## Selecting a crystal from crystals that contain strontium by its Young's modulus

The task is to find, among 16 crystals that contain strontium, one with a Young's modulus of 222.6 GPa to within 7.0 GPa. I run r2SCAN in VASP 6.6.1 for one candidate after another. For each candidate, the formation energy from earlier calculations is:

| candidate | formation energy (eV/atom) |
|---|---|
| Sr2CaAsBr3 (P4/mmm) | -2.154 |
| BaSrPb4 (P2_1/m) | -0.591 |
| SrH2 (Pnma) | -0.663 |
| SrAgO2 (P4/mmm) | -1.702 |
| BaSrZr2O6 (P4/mmm) | -3.625 |
| SrO (P6_3/mmc) | -2.926 |
| Sr2LuFeO6 (Fm-3m) | -2.757 |
| SrCdO2 (P4/mmm) | -2.091 |
| SrPd2 (cubic Laves) | -0.666 |
| SrWO3 (cubic perovskite) | -2.578 |
| Sr2CuO3 (Immm) | -2.340 |
| SrZrO3 (Pnma) | -3.645 |
| SrSi2 (P4_132) | -0.423 |
| Sr2Si (antifluorite) | -0.458 |
| Sr4H7F (P-43m) | -1.088 |
| SrCd2Sb2 (P-3m1) | -0.648 |

Earlier results for crystals that contain strontium show that those with a higher formation energy mostly have a smaller value of Young's modulus. I use this to choose the next candidate.

I start with SrPd2, which gives 93.4 GPa.

Too low, so I move to a lower formation energy and pick Sr2LuFeO6 (-2.757 eV/atom). The result is 215.3 GPa.

A linear estimate from the last two results gives a formation energy of roughly -2.882 eV/atom. The closest remaining candidate is SrO (-2.926 eV/atom), which yields 69.6 GPa.

The rule of thumb fails for SrO: its result is further from the target. So the formation energy does not settle it, and I keep searching. Since the result lies below the target, SrZrO3 comes next, with a lower formation energy of -3.645 eV/atom. Its value is 226.9 GPa.

That matches the target of 222.6 GPa within the tolerance, and I stop after four runs.